The question in this section is which of 12 crystals that contain copper has a minimum direct gap of 2.9 eV, to within 0.1 eV. The minimum direct gap was calculated one candidate at a time with HSE06 in VASP 6.6.1. Before these calculations, the structures were relaxed using a different method, PBEsol. The mean atomic mass of each candidate is already known and is listed in the table below.

```
candidate	mean atomic mass (u)
YInCu2O4 (P-3m1)	49.4
GaCuO2 (P6_3/mmc)	41.3
CuAg3S2 (Ibam)	75.2
BaCuTeF (P4/nmm)	86.9
CuScO2 (R-3m)	35.1
CdCu2SiTe4 (I-42m)	97.2
Ti2GaCuS6 (R3)	42.1
ScGaCu2O4 (P312)	38.2
CuReO4 (Fd-3m)	52.3
TaCu3Se3S (R3m)	80.1
CaCu2SnSe4 (I-42m)	75.2
LuCuIN (P3m1)	94.9
```

In earlier results for crystals that contain copper, the mean atomic mass and the minimum direct gap mostly move in opposite directions, with a higher mean atomic mass going with a smaller minimum direct gap, and this guided the choice.

The first candidate is CuAg3S2, and its minimum direct gap comes out as 2.3 eV.

The value is below the target, so the next candidate has a lower mean atomic mass. This is YInCu2O4 (49.4 u), which gives 2.8 eV.

This is within the tolerance, so this crystal is the one that was being looked for.